Finding a crystal with a chosen volume per atom among crystals that contain aluminium

Among 14 crystals that contain aluminium, one with a volume per atom of 13.4 Å³ (tolerance 0.5 Å³) is sought. Each candidate is calculated separately, PBE+rVV10L in VASP 6.6.1. Already available for all candidates is the mean atomic mass:

| candidate | structure | mean atomic mass (u) |
|---|---|---|
| AlGa2SbN4 | P-42m | 43 |
| Al2Ga3As5 | R3m | 64 |
| AlN | rock salt | 20 |
| Al4Cu | I4/mmm | 34 |
| NbAl3 | I4/mmm | 43 |
| ScAlGa2N4 | P-42m | 33 |
| Sr5AlHg4 | P4/mmm | 127 |
| Al2NiPt | P4/mmm | 77 |
| GaAlP2 | R3m | 40 |
| Ti2AlAg | P3m1 | 58 |
| Sc4AlInN6 | Cmmm | 34 |
| GaAlAs2 | R3m | 62 |
| GaAlN2 | R3m | 31 |
| ScAlO3 | R3c | 24 |

The choice of candidates follows a trend seen earlier for crystals that contain aluminium. Those with a higher mean atomic mass mostly have a larger volume per atom. The first candidate is AlN. Its volume per atom comes out as 8.4 Å³. Too low. AlGa2SbN4, whose mean atomic mass is 43 u, is higher in mean atomic mass and gives 13.1 Å³. This crystal is the one that was looked for, and the search ends.